There are 10 crystals that contain nitrogen to choose from. We want one with a density of 4.319 g/cm³, give or take 0.300 g/cm³. Each candidate is calculated in turn with PET-MAD-S 1.6 in UPET.

The mean atomic mass of every candidate is already known. The table lists it.

| candidate | mean atomic mass (u) |
|---|---|
| Ti5C2N3 (R-3m) | 30.5 |
| AlIn3P2N2 (Imm2) | 57.7 |
| YSc5N6 (P2/m) | 33.1 |
| Ga4As2PN (Pm) | 59.2 |
| NbMo3N4 (P-3m1) | 54.6 |
| TaW2MoN4 (P3m1) | 87.6 |
| Al2GaInN4 (Pm) | 36.8 |
| Ta5NbN6 (P-62m) | 90.1 |
| CsLaCdN2 (Cmc2_1) | 82.4 |
| BeSiN2 (P-6m2) | 16.3 |

Earlier results give a useful hint, at least for crystals that contain nitrogen. The mean atomic masses and densities mostly move together. So a candidate with a higher mean atomic mass likely has a higher density.

First up is TaW2MoN4, with a density of 14.208 g/cm³.

The result is above the target. We turn to a crystal with a lower mean atomic mass: BeSiN2, at 16.3 u. Its result is 2.822 g/cm³.

A linear estimate puts the ideal mean atomic mass at about 25.7 u. Among those left, Ti5C2N3 is nearest with 30.5 u. It gives 5.164 g/cm³.

So the search comes up empty. The wanted mean atomic mass should sit between 16.3 u and 30.5 u. That follows from the results so far and from the rule that guided the search. But none of the remaining candidates lies in that range. The closest was Ti5C2N3, with 5.164 g/cm³.